**Searching over the strain along [100] under uniaxial stress for a wanted mean nearest-neighbour distance in LaTaO4 (Cmc2_1)**

The target for LaTaO4 (Cmc2_1) is a mean nearest-neighbour distance of 2.0235 Å, within 0.0006 Å. The setting to find is the strain along [100] under uniaxial stress, and PBEsol calculations in VASP are used for it. Only a fixed set of settings can be run here: -3, -1.5, 0, +1.5 and +3 %.

The first run, at 0 %, gives 2.0206 Å.

We are too low at the moment. Since stretching a crystal usually moves its atoms apart, +1.5 % is the sensible next step. It comes out at 2.0232 Å.

Good enough. The search is finished.